### Finding the strain along [1-100] under uniaxial stress at which SiGe3 (P3m1) has a desired transverse strain

The aim was to find the strain along [1-100] under uniaxial stress at which SiGe3 (P3m1) attained a transverse strain of -0.448 % within 0.050 %. Calculations were performed with Tersoff in LAMMPS. Only the settings -2.4, -1.2, +1.2 and +2.4 % were available for the calculations.

We started at -1.2 % and obtained 0.251 %. It is known that a crystal that is stretched in one direction usually shrinks across it. As the current value was too high, +1.2 % was tried next and yielded -0.236 %.

A linear estimate based on the last two runs gave about +2.2 %, and the next calculation was made at the nearest setting, +2.4 %. It gave -0.461 %. The result was accordingly accepted as matching the target of -0.448 %, and the search was stopped.